## A search for electron affinity among films that contain chlorine

This search uses LDA in GPAW to calculate the electron affinity of 10 films that contain chlorine, one at a time, until one comes to 4.6 eV within 0.1 eV. The structures used here had been relaxed beforehand with a different method, PBE.

The table below shows each candidate's band gap, as found in earlier calculations.

| candidate | crystal structure | film | band gap (eV) |
|---|---|---|---|
| BiSeCl(010) | Pnma | 6.2 Å | 1.4 |
| InAuAsCl(100) | Pmn2_1 | 8.1 Å | 0.5 |
| RbLaCl4(11-20) | R-3m | 10.2 Å | 3.8 |
| CuCl(11-20) | wurtzite | 5.7 Å | 2.1 |
| Rb2TiCl6(111) | Fm-3m | 5.9 Å | 2.2 |
| BaCl2(111) | fluorite | 12.8 Å | 5.0 |
| KNaCl2(11-20) | R-3m | 4.3 Å | 4.5 |
| BaClF(100) | P4/nmm | 11.1 Å | 4.9 |
| Rb5H4Cl(001) | I4/mmm | 12.4 Å | 2.5 |
| Cd2AsCl(11-20) | P3m1 | 9.0 Å | 0.6 |

For films that contain chlorine, earlier data suggest the band gap and the electron affinity mostly move in opposite directions: a larger band gap usually means a smaller electron affinity. This steers the search. For the first candidate, Cd2AsCl(11-20), the calculated electron affinity is 4.8 eV. Above target. Next is BiSeCl(010), chosen for its larger band gap (1.4 eV), and it gives 4.6 eV. This crystal fits the target, and the search ends here.